I tried to determine the biaxial strain in the (11-20) plane at which InBSb2 (P3m1) reaches a density of 6.086 g/cm³, allowing a deviation of 0.008 g/cm³. All runs were done with PBEsol in VASP. My calculations are limited to the settings -1.6, -0.8, 0, +0.8 and +1.6 %.

My first run, at 0 %, gave 6.053 g/cm³.

Because stretching a crystal usually lowers its density, and my value was too low, I tried -0.8 % next and obtained 6.089 g/cm³.

Because this result is within the tolerance of the target, I did not need any further runs.

Between the runs, the value should pass exactly 6.086 g/cm³ at about -0.733 %, according to an interpolation.